The task is to find the pressure at which CoI2 (CdI2 type) has a Fermi velocity of 2.63 ×10⁵ m/s, to within 0.02 ×10⁵ m/s. The calculations use rev-vdW-DF2 in VASP 6.6.1. Only the settings 0, 0.5, 1 and 2 GPa are available for runs.

Starting at 0 GPa gives 2.43 ×10⁵ m/s.

The first result, taken at an end of the range, was too low. This leaves only one direction open. Running with 0.5 GPa gives 2.54 ×10⁵ m/s.

A straight line through the last two points hits the target at about 0.91 GPa. At 1 GPa, the closest available, we obtain 2.63 ×10⁵ m/s.

The result lies within the tolerance, and the target of 2.63 ×10⁵ m/s is met after three runs.

The following table summarizes every run in the order in which it was performed.

```
pressure (GPa),mean Fermi velocity (×10⁵ m/s)
0,2.43
0.5,2.54
1,2.63
```